Among 11 films that contain indium, one with a surface energy of 1.51 J/m² ± 0.05 J/m² is to be found. LDA calculations in SIESTA 5.4.2 are made for one candidate at a time. Values of mean nearest-neighbour distance, known for each candidate from previous calculations, are summarised in the following table.

```
candidate,crystal structure,film,mean nearest-neighbour distance (Å)
InAgAu(11-20),R3m,6.2 Å,2.76
In2CO(11-20),P-6m2,5.8 Å,2.17
NbInO4(001),P2/c,10.3 Å,1.93
InNiAg(100),I4mm,9.4 Å,2.53
InP(10-10),wurtzite,3.6 Å,2.49
GaInTeS(100),Pmn2_1,4.1 Å,2.57
GaInTe5(100),I-4,7.9 Å,2.67
GaInSb2(11-20),P3m1,11.1 Å,2.67
InSe(010),Pnnm,11.1 Å,2.74
In2O3(0001),R-3c,12.1 Å,2.08
ScInN2(11-20),P3m1,3.5 Å,2.01
```

The candidates were chosen with the help of a trend seen in earlier results for films that contain indium: where the mean nearest-neighbour distance is larger, the surface energy is mostly lower. First, InAgAu(11-20) is tried, giving 1.01 J/m². Too low a value is found, so the search moves to a smaller mean nearest-neighbour distance. For InP(10-10), with 2.49 Å, 0.60 J/m² is obtained. The rule of thumb is not followed by InP(10-10), whose result lies further from the target. Other factors than the mean nearest-neighbour distance must play a part, and the search is continued. With the result below the target, NbInO4(001) is calculated next, as its mean nearest-neighbour distance of 1.93 Å is smaller. This yields 1.59 J/m². The linear estimate from the last two results is a mean nearest-neighbour distance of about 1.98 Å. The remaining candidate nearest to that is ScInN2(11-20), at 2.01 Å, and it gave 1.63 J/m². Against the rule of thumb, ScInN2(11-20) led further from the target, which shows that more than the mean nearest-neighbour distance matters. The search is continued nonetheless. Since the value is too high, a larger mean nearest-neighbour distance is looked for. In2O3(0001) (2.08 Å) is chosen and gives 1.47 J/m². This crystal matches the target of 1.51 J/m² within the tolerance and is taken as the result of the search.